**Locating a given formation energy among crystals of space group Immm**

The aim was to find which of 13 crystals of space group Immm had a formation energy of -2.416 eV/atom, within 0.090 eV/atom. The formation energy was calculated with r2SCAN in the unnamed plane-wave code for one candidate at a time.

Earlier calculations had already provided the mean nearest-neighbour distance for each candidate, as shown below.

| candidate | mean nearest-neighbour distance (Å) |
|---|---|
| Sc2TaN3O | 1.943 |
| Th2CoN3 | 2.133 |
| Sc3In2N5 | 2.257 |
| ZrSiGe2O8 | 1.862 |
| YGa2N3 | 2.125 |
| CoIr2Si6 | 2.336 |
| VMo3 | 2.690 |
| Ta6VC7 | 2.199 |
| Ba3LaPb2 | 3.539 |
| NbMo3 | 2.742 |
| Sc2Se3 | 2.687 |
| Ti2SiGeO8 | 1.842 |
| Mg2NiO3 | 2.089 |

Among crystals of space group Immm, a larger mean nearest-neighbour distance had been found mostly to go with a higher formation energy in earlier results. The search made use of this trend. The search began with Sc2TaN3O, which gave a formation energy of -1.717 eV/atom. As the value exceeded the target, the next candidate was Ti2SiGeO8, whose mean nearest-neighbour distance was smaller at 1.842 Å. The result was -2.795 eV/atom. The value lay below the target, so the search moved to a larger mean nearest-neighbour distance. For ZrSiGe2O8, with 1.862 Å, the calculation gave -2.412 eV/atom. The crystal that met the target was ZrSiGe2O8, with -2.412 eV/atom, found after three runs.